### Which of the crystals that contain cobalt has the wanted maximum zone-centre phonon frequency without LO shift

This search runs through 13 crystals that contain cobalt, one calculation at a time, until one has a maximum zone-centre phonon frequency without LO shift of 235.7 cm⁻¹, within 10.0 cm⁻¹. All calculations use PET-OMat-S in UPET 0.3.1. For each of the candidates, the mean nearest-neighbour distance is known from previous calculations:

| candidate | structure | mean nearest-neighbour distance (Å) |
|---|---|---|
| HfNbCo4Si4 | Cmmm | 2.350 |
| Co2Pt4Ge3 | Amm2 | 2.435 |
| Co5Pd | Amm2 | 2.469 |
| Al4Co2NiIr | P4/mmm | 2.509 |
| VCo2Pb | Heusler | 2.657 |
| FeCoNiPt | Pmmm | 2.571 |
| Co5Cu3 | P-6m2 | 2.475 |
| CrFeCoAg | F-43m | 2.629 |
| CoNi2Cu3P3 | Amm2 | 2.285 |
| Co2NiPt | P4/mmm | 2.560 |
| CrCoTe4 | P2_1/c | 2.627 |
| LuCoNiO4 | R3m | 1.975 |
| Co2NiPdGe4 | Pm | 2.380 |

Previous results for crystals that contain cobalt point to a pattern. Those with a larger mean nearest-neighbour distance tend to have a lower maximum zone-centre phonon frequency without LO shift, and this pattern steers the search.

For Co5Pd, tried first, the maximum zone-centre phonon frequency without LO shift is 280.3 cm⁻¹.

To bring the value down toward the target, we take Co2NiPt, with a larger mean nearest-neighbour distance of 2.560 Å. Its result is 234.7 cm⁻¹.

The value now falls within the accepted range around the target, so this is the crystal the search was after.